Identification of a crystal with a target band gap among crystals that contain tellurium

The question to be answered is which of 13 crystals that contain tellurium has a band gap of 1.6 eV, within 0.1 eV. The band gap is calculated for one candidate at a time with HSE06@PBE in GPAW. The calculations were performed on structures previously relaxed with r2SCAN. The mean atomic mass of each candidate is already known and is listed below.

\begin{tabular}{lrr}
\hline
candidate & structure & mean atomic mass (u) \\
\hline
Zn3CdTe2Se2 & Pm & 90.21 \\
KTeCN & Pbcm & 48.18 \\
MgZn2Te2Se & Cm & 81.54 \\
MgTe2 & Pa-3 & 93.17 \\
Rb2TeI6 & Fm-3m & 117.77 \\
AlAgTe2 & I-42d & 97.51 \\
Zn5HgTe6 & Cm & 107.76 \\
Cd3TeSeS & Cm & 95.98 \\
Cd5Te4Se & Imm2 & 115.14 \\
GaAgTe2 & I-42d & 108.20 \\
Mg3Zn3TeSe3S2 & Pm & 58.14 \\
Zn2TeSe & P-4m2 & 84.33 \\
CdPbTe2 & P3m1 & 143.70 \\
\hline
\end{tabular}

The selection is guided by earlier results for crystals that contain tellurium, in which a higher mean atomic mass mostly accompanies a smaller band gap. The search is begun with AlAgTe2, for which 2.0 eV is obtained. A value above the target calls for a crystal with a higher mean atomic mass. The choice falls on Cd5Te4Se (115.14 u), which yields 1.2 eV. The linear estimate from the last two results is a mean atomic mass of about 106.33 u. Since Zn5HgTe6, at 107.76 u, is the closest candidate remaining, it is calculated next, giving 1.6 eV. This crystal meets the target within the tolerance, and no further candidates are examined after three runs.